This section determines the biaxial strain in the (110) plane that brings the mean nearest-neighbour distance of NiPt3 (Cu3Au type) to 2.6723 Å within 0.0050 Å. The calculations use PBE in VASP. Our calculations admit no settings other than -3.6, -2.4, -1.2 and 0 %.

We begin at 0 % and obtain 2.7410 Å. The value so far is too high. Since stretching a crystal usually moves its atoms apart, the next run moves to −1.2 %, which gives 2.7081 Å. A linear estimate from the last two runs places the target near −2.5 %. We run at −2.4 %, the closest available setting, and obtain 2.6752 Å. With this value inside the tolerance, the search stops. It takes three runs in all.

The table below collects the runs just described and keeps the order in which they were carried out.

| strain (%) | mean nearest-neighbour distance (Å) |
|---|---|
| 0 | 2.7410 |
| −1.2 | 2.7081 |
| −2.4 | 2.6752 |